**The shear modulus across crystals of space group Pm and the crystal closest to a target**

Target: a shear modulus of 80.5 GPa, with a tolerance of 3.0 GPa, from a pool of 9 crystals of space group Pm. We calculate candidates one by one with PET-OMat-S in UPET 0.3.1.

For each candidate, the mean nearest-neighbour distance is already known from earlier calculations, as listed here.

| candidate | mean nearest-neighbour distance (Å) |
|---|---|
| Mg2Zn2CdTe5 | 2.7387 |
| Al2Ga3In5As10 | 2.5422 |
| Zr3Hf3C2N2 | 2.2652 |
| Ir4Si3Ge | 2.4358 |
| MnFe4Co3Pt2 | 2.4813 |
| Zr3MoSi4 | 2.5756 |
| Zr4Nb2C3N3 | 2.2634 |
| ScAlGa4In2As8 | 2.5197 |
| NbNi2PtSi4 | 2.3527 |

The choice follows a trend seen for crystals of space group Pm. Earlier results show that a larger mean nearest-neighbour distance mostly comes with a lower shear modulus.

The first candidate is Mg2Zn2CdTe5, and its shear modulus comes out as 15.6 GPa.

Below the target, so a smaller mean nearest-neighbour distance is next: MnFe4Co3Pt2 with 2.4813 Å. Result: 67.5 GPa.

From the last two results, a straight line gives a mean nearest-neighbour distance of about 2.4168 Å. Closest among the rest is Ir4Si3Ge at 2.4358 Å, which gives 78.7 GPa.

The search stops with this crystal, since it is the one we were looking for.